### Screening crystals of three elements for a given density

To find a density of 4.49 g/cm³, within 0.50 g/cm³, among 12 crystals of three elements, I ran rSCAN calculations in VASP for one candidate after another.

Below, the candidates are listed with their mean atomic mass, known in advance.

| candidate | structure | mean atomic mass (u) |
|---|---|---|
| CoAu2Sn | Heusler | 143 |
| Si2SnO6 | C2 | 30 |
| Be4Te3Se | P-43m | 62 |
| Ta2IrW | Heusler | 184 |
| Na2Cd3Te4 | P-43m | 99 |
| RuMoGe2 | P2_1 | 86 |
| LiTlCl3 | Fm-3m | 64 |
| TaW2N3 | P-6m2 | 98 |
| HfPbO3 | P4mm | 87 |
| SiGeO4 | C2 | 27 |
| MoSiGe | P3_212 | 66 |
| MnPd2Sb | Heusler | 97 |

Earlier results for crystals of three elements show that those with a higher mean atomic mass mostly also have a higher density, and this is used to guide the choice of candidates.

For the first candidate, TaW2N3, the density comes out as 15.71 g/cm³.

Since the result is above the target, I chose a crystal with a lower mean atomic mass, namely SiGeO4 (27 u), which gave 2.93 g/cm³.

A linear estimate from the last two points places the target near a mean atomic mass of 36 u. The closest remaining candidate is Si2SnO6, at 30 u, which yielded 3.58 g/cm³.

Since the result is below the target, I chose a crystal with a higher mean atomic mass, namely Be4Te3Se (62 u), which gave 4.87 g/cm³.

This crystal is therefore the one that was sought.